To identify which of 13 crystals of three elements has a density of 4.8 g/cm³ within 0.2 g/cm³, we compute the density of individual candidates sequentially with PET-OMat-S in UPET. The candidates and their known mean atomic mass are listed as follows.

| candidate | structure | mean atomic mass (u) |
|---|---|---|
| Fe9CoPt2 | P4/mmm | 79 |
| TaNbC2 | P4/mmm | 74 |
| AgSbSe2 | P4/mmm | 97 |
| CaMg2Bi2 | P-3m1 | 101 |
| Co2Ni3Si10 | C2/m | 38 |
| Mn2FeSn | Heusler | 71 |
| TiAlCo | P3m1 | 45 |
| ZrHfS4 | P-4m2 | 66 |
| NiPtGe2 | P2_1/m | 100 |
| PbTiO3 | I4/m | 61 |
| Y2MgSe4 | spinel | 74 |
| Zr3Hf2N5 | I4/mmm | 70 |
| Hf4Pt7Ge6 | Im-3m | 148 |

For crystals of three elements, prior data suggest that the mean atomic mass and the density rise together: a higher mean atomic mass mostly coincides with a higher density. This relation is used to guide the search.

Calculation of the density of Zr3Hf2N5, the first candidate, gives 9.7 g/cm³.

The result being too high, the search proceeds to Co2Ni3Si10, whose mean atomic mass of 38 u is lower. It returns 4.9 g/cm³.

Accordingly, this is the crystal in question, and the search ends here.